For Si4Ge3C (P-43m), the question was at which share of Si replaced by Al its lattice parameter a would equal 5.2817 Å, to within 0.0009 Å. Runs with MACE-MPA-0 in MACE were made to answer it. Runs could be performed only at 0, 6.25, 12.5 and 25 %.

The first run, at 25 %, gave 5.2938 Å.

At the outermost setting the value was too high. This left the settings on one side only, and of these 6.25 % was taken next. It gave 5.2814 Å.

That value was close enough to 5.2817 Å, and no further runs were made. In total the search took two runs.